The target is an elastic constant C11 of 246 GPa, within 6 GPa. The candidates are 9 crystals that contain gallium. One candidate at a time is calculated with SevenNet-l3i5 in SevenNet. The formation energy of every candidate is known from earlier calculations. It is listed below.

\begin{tabular}{lrr}
\hline
candidate & structure & formation energy (eV/atom) \\
\hline
AlGaInSb3 & P3m1 & -0.13 \\
YGaN2 & P3m1 & -0.83 \\
Lu3GaInN5 & R3m & -1.10 \\
Ga2Ir & P4/mmm & -0.38 \\
ScGaN2 & P3m1 & -1.03 \\
GaIn2SbN2 & P3m1 & 0.07 \\
LuGa2BiO6 & P-3m1 & -2.11 \\
GaIn3As2N2 & R3m & 0.07 \\
Al3Ga2In2P7 & I-4m2 & -0.46 \\
\hline
\end{tabular}

Earlier results for crystals that contain gallium show a trend. Those with a higher formation energy mostly have a lower elastic constant C11. This guides the choice of candidate.

1. The search starts with YGaN2. The result is 172 GPa.
2. The target is higher. Hence Lu3GaInN5 is tried, whose formation energy is lower at -1.10 eV/atom. Its value is 324 GPa.
3. If the last two results are joined by a straight line, the target corresponds to a formation energy of roughly -0.96 eV/atom. Among those not yet calculated, ScGaN2 (-1.03 eV/atom) is nearest, and the result is 243 GPa.

This crystal is the one that was looked for.